A density of 8.13 g/cm³ is wanted, within 0.10 g/cm³. The candidates are 12 crystals that contain niobium. Each is calculated in turn, with PBE+D3(BJ) in the unnamed plane-wave code. The table below gives the known mean atomic mass of every candidate.

```
candidate     structure  mean atomic mass (u)
Nb3WTe3S5            Cm                    84
NbPBr             P-6m2                    68
NbMoSe4            Pmma                    84
NbWSe4               Cm                    99
Nb3VSe8            P3m1                    80
NbMo3S8            Pmm2                    53
NbSnS4            P-3m1                    57
TaNbWSe4S2           Cm                    93
ScNb2InSe4S4         Cm                    66
NbWTeSe3           P3m1                   107
NbSbS4             P2/m                    57
NbSn3Se8          P-6m2                    90
```

The choice is guided by earlier results for crystals that contain niobium. In these, a higher mean atomic mass mostly went with a higher density. First, NbSn3Se8 is calculated. The result is 6.40 g/cm³. This is too low. So a crystal with a higher mean atomic mass is taken next: NbWTeSe3, with 107 u. It gives 8.22 g/cm³. The crystal sought has therefore been found.